**The band gap of crystals of space group C2 compared with a target value**

We look for a crystal with a band gap of 1.84 eV, allowing 0.10 eV, among 9 crystals of space group C2. One candidate at a time is calculated with PW91 in GPAW. The crystal structures were relaxed beforehand with PBEsol, a different method from the one used for the values here.

The mean atomic mass of each candidate is already known and is listed in the table below.

```
candidate  mean atomic mass (u)
Zn6Te5Se                   92.4
Li2TaNbO6                  38.4
Zr3Si3N8                   33.6
Ge9Pb                      86.1
Ge2Se3S                    69.0
Si3GeO8                    23.7
Si3Ge3N8                   29.6
Hf3Si3N8                   52.3
Y2TaNbO8                   48.3
```

To choose among the candidates, we use what earlier results for crystals of space group C2 show: a higher mean atomic mass mostly comes with a smaller band gap.

The search starts with Y2TaNbO8, which gives 3.65 eV.

That is too high, so the next candidate has a higher mean atomic mass: Ge9Pb, with 86.1 u. It gives 0.00 eV.

The last two points, on a straight line, reach the target at a mean atomic mass near 67.0 u. The nearest candidate still untried is Ge2Se3S (69.0 u), which gives 1.52 eV.

The value is too low. A lower mean atomic mass should help, so Hf3Si3N8 (52.3 u) is next. Its result is 1.80 eV.

That is within the tolerance of the target, and this crystal is the one we wanted.